Target: a minimum direct gap of 5.655 eV for SiO2 (I-42d), within 0.004 eV. Parameter: biaxial strain in the (001) plane. Method: PBE in CP2K 2026.2. Calculations are available only at the following settings: 0, +0.5, +1 and +1.5 %.

A first calculation at +1.5 % yields 5.633 eV. Starting from an end setting gave a result that is too low. The search therefore proceeds in the one direction left open, to +0.5 %, where the result is 5.687 eV. A straight line through the last two runs reaches the target at about +1.09 %. The nearest available setting is +1 %, which gives 5.656 eV. This meets the target of 5.655 eV within the tolerance, and the search stops here.